The question is at which biaxial strain in the (001) plane the mean nearest-neighbour distance of Zn2TeSe (Pm) reaches 2.4877 Å, within 0.0010 Å. I answered it with r2SCAN calculations in VASP. Runs are restricted to the following settings: -2.25, -1.5, -0.75 and 0 %.

Starting at 0 %, the result is 2.5041 Å. So far the value is too high. The next setting follows from the fact that stretching a crystal usually moves its atoms apart, which points to -1.5 %. Its result is 2.4875 Å. That is within the tolerance, so the search stops here.